**Finding a crystal with a chosen maximum zone-centre phonon frequency without LO shift among crystals that contain iron**

Which of 9 crystals that contain iron has a maximum zone-centre phonon frequency without LO shift of 198.4 cm⁻¹, within 20.0 cm⁻¹? The maximum zone-centre phonon frequency without LO shift is calculated with MACE-MPA-0 in MACE, one candidate at a time.

Earlier calculations give the mean nearest-neighbour distance of each candidate, listed below.

\begin{tabular}{lr}
\hline
candidate & mean nearest-neighbour distance (Å) \\
\hline
Fe2Ni2Pt (Cm) & 2.518 \\
FeRuSi4 (R-3m) & 2.354 \\
La3Al2FeO9 (P4/mmm) & 2.069 \\
FeNi4Cu2Pt (P4mm) & 2.522 \\
FeNi4Ir2Ge (P4/mmm) & 2.536 \\
FeCo2Ni4Pt (P4mm) & 2.513 \\
GaFe2Pt (F-43m) & 2.603 \\
CrFeB7C (Pm) & 1.753 \\
ZnFeCo2 (P4/mmm) & 2.469 \\
\hline
\end{tabular}

Earlier results for crystals that contain iron show that those with a larger mean nearest-neighbour distance mostly have a lower maximum zone-centre phonon frequency without LO shift. This guides the choice of candidates. The first candidate is CrFeB7C, whose maximum zone-centre phonon frequency without LO shift comes out as 779.0 cm⁻¹. The value lies above the target. The next candidate has a larger mean nearest-neighbour distance: FeCo2Ni4Pt, at 2.513 Å, which gives 236.8 cm⁻¹. The last two results, joined by a straight line, point to a mean nearest-neighbour distance near 2.567 Å. The closest remaining candidate, FeNi4Ir2Ge (2.536 Å), gives 239.7 cm⁻¹. The result for FeNi4Ir2Ge does not follow the rule of thumb and lies further from the target. Factors other than the mean nearest-neighbour distance must matter, so the search is continued. As the value is above the target, GaFe2Pt is tried next, having a larger mean nearest-neighbour distance (2.603 Å). It yields 194.7 cm⁻¹. GaFe2Pt meets the target with 194.7 cm⁻¹, after four runs.